### Screening of crystals of space group P-43m for a target maximum zone-centre phonon frequency without LO shift

It was to be determined which of 12 crystals of space group P-43m has a maximum zone-centre phonon frequency without LO shift of 773.5 cm⁻¹ within 20.0 cm⁻¹. Candidates were calculated one after the other using UPET 0.3.1 at the PET-OMat-S level.

For each candidate, the volume per atom was determined in earlier calculations. These values are listed in the following table.

| candidate | volume per atom (Å³) |
|---|---|
| AlB3P4 | 13.985 |
| In3BP4 | 21.888 |
| SiC7 | 6.941 |
| Si3Ge5 | 22.392 |
| Na3SrYSe4 | 32.928 |
| Nb4Co4SiGe3 | 15.438 |
| Ge5C3 | 14.714 |
| Ti3SiGe4 | 24.521 |
| Mg3Fe3As4 | 18.521 |
| Mg3Ag2S4 | 22.711 |
| V4W4Si3Sn | 18.073 |
| Cu4OsN4 | 11.483 |

Earlier results for crystals of space group P-43m show that those with a larger volume per atom mostly have a lower maximum zone-centre phonon frequency without LO shift. This is used to guide the choice of candidates.

For V4W4Si3Sn, calculated first, the result was 263.4 cm⁻¹. The value falls short of the target. Accordingly, SiC7, whose volume per atom is smaller at 6.941 Å³, was calculated next and yielded 1195.3 cm⁻¹. Drawing a straight line through the previous two results pointed to a volume per atom of about 11.980 Å³. Among those left, Cu4OsN4 (11.483 Å³) was closest. Its result was 767.2 cm⁻¹. This crystal is therefore the one that was sought, and the search is ended.